**Finding the strain along [100] under uniaxial stress that gives Ga2SiS (I-42d) its wanted volume per atom**

At which strain along [100] under uniaxial stress does the volume per atom of Ga2SiS (I-42d) reach 21.79 Å³, within 0.01 Å³? Calculations with HSE06 in the unnamed plane-wave code answer this. Only the settings -1, 0, +1 and +2 % are available for a run, and the search stays within them.

The first run, at 0 %, gives 21.71 Å³. So far the value is too low. We know that stretching a crystal usually gives it more volume. This points to +1 % as the next setting, and it yields 21.79 Å³. This meets the target of 21.79 Å³ within the tolerance, after two runs in total.